## The effective electron mass of crystals that contain mercury: a screening study

The task is to find, among 11 crystals that contain mercury, one with an effective electron mass of 0.18 mₑ, within 0.02 mₑ. Candidates are calculated one after another with PBEsol in Quantum ESPRESSO. For each candidate, the band gap is available from earlier calculations:

```
candidate,structure,band gap (eV)
BeHgS2,R3m,0.78
MgHgW2O8,P2,2.34
Mg2ZnHgTe3S,Pmm2,0.53
AlInHgSe4,I-4,0.89
MgBeHgS3,P3m1,0.98
Sr2Ga2HgO6,R-3m,0.58
HgPb3Se4,R3m,0.32
ZnCd3HgTe5,P1,0.38
K2HgCl2F2,I4/mmm,1.70
Mg2Hg2SeS3,Fmm2,0.86
Ga2HgPb2O6,R-3m,1.29
```

The choice is guided by earlier results for crystals that contain mercury, in which a larger band gap mostly goes with a larger effective electron mass. The first candidate is BeHgS2, and its effective electron mass comes out as 0.13 mₑ. Because the last result is too low, the next choice is Mg2Hg2SeS3, a crystal with a larger band gap (0.86 eV). It gives 0.12 mₑ. Contrary to the rule of thumb, Mg2Hg2SeS3 takes us away from the target. More than the band gap is at play, so the search continues. Since the result is below the target, the next candidate should have a larger band gap. We choose AlInHgSe4 (0.89 eV), which gives 0.11 mₑ. This goes against the rule: AlInHgSe4 is further from the target, not closer. The band gap evidently does not decide everything, and the search goes on. Since the result is below the target, the next candidate should have a larger band gap. We choose MgBeHgS3 (0.98 eV), which gives 0.19 mₑ. That is within the tolerance, so the search ends with this crystal.